Here we ask which of 10 crystals of three elements comes within 0.07 eV of a band gap of 0.58 eV. Calculations with PBE in the unnamed code are run for one candidate after another. For each candidate, the mean nearest-neighbour distance is already known from earlier calculations. The values are collected in the following table.

```
candidate          mean nearest-neighbour distance (Å)
Ti2Nb3N5 (R-3m)                                 2.1584
Zn3GeO4 (R3m)                                   2.0020
TiNbSi4 (F222)                                  2.5527
BaSrO4 (Pmmn)                                   1.8867
Si6GeC7 (R3m)                                   1.9015
Ga3InN4 (P3m1)                                  1.9849
Pt8Si5Ge3 (Pm)                                  2.4500
TiNiO3 (R3c)                                    1.9028
CaFe2Se4 (spinel)                               2.5138
LaInPd (P-62m)                                  2.9815
```

Among crystals of three elements, a larger mean nearest-neighbour distance usually goes with a smaller band gap, according to earlier results. This helps us decide which candidate to try next.

First up is Si6GeC7. Its band gap is 1.71 eV.

We are too high, which points to a crystal with a larger mean nearest-neighbour distance. With 2.4500 Å, Pt8Si5Ge3 fits, and it gives 0.00 eV.

Drawing a straight line through the last two results, we expect the target near a mean nearest-neighbour distance of 2.2640 Å. The closest remaining candidate is Ti2Nb3N5, at 2.1584 Å, which gives 0.00 eV.

That is too low, so next we take a crystal with a smaller mean nearest-neighbour distance: TiNiO3, whose mean nearest-neighbour distance is 1.9028 Å. It gives 0.89 eV.

A linear estimate from the last two results suggests a mean nearest-neighbour distance of roughly 1.9918 Å. Ga3InN4, with 1.9849 Å, is the nearest candidate left, and its result is 0.59 eV.

That makes this crystal the one we wanted, and the search is done.